**Search among crystals that contain sulfur by volume per atom**

Which of 13 crystals that contain sulfur has a volume per atom of 32.1 Å³, within 0.6 Å³, is determined by calculating the volume per atom for one candidate at a time with MACE-MPA-0 in MACE 0.3.16. The table below lists the known mean atomic mass of each candidate.

```
candidate,mean atomic mass (u)
Zn6SeS5 (C2/m),52.6
BeS (zinc blende),20.5
BiS2 (C2/m),91.0
BaCd3S4 (Pm-3m),75.4
LiTi2S4 (spinel),33.0
GaCuHg2Se3S (Cm),100.4
CuInS2 (P1),60.6
Y2Tl2S3O (Pm),87.3
GaCdS2Cl (P2/m),56.3
FeNi4CuS8 (F-43m),43.6
Cd6TeSe2S3 (P3m1),88.0
Cd4Te2SeS (R3m),102.0
Li2Pd3SO8 (R-3m),35.2
```

A trend is known from earlier results for crystals that contain sulfur: a higher mean atomic mass mostly goes with a larger volume per atom. It is applied here to guide the choice.

Calculation of the first candidate, FeNi4CuS8, yields 15.2 Å³. A higher mean atomic mass is sought because the last value is too low. The candidate Cd4Te2SeS (102.0 u) is taken and gives 32.5 Å³. This result is close enough to 32.1 Å³, and the crystal is taken as the one sought. In total, two runs were made.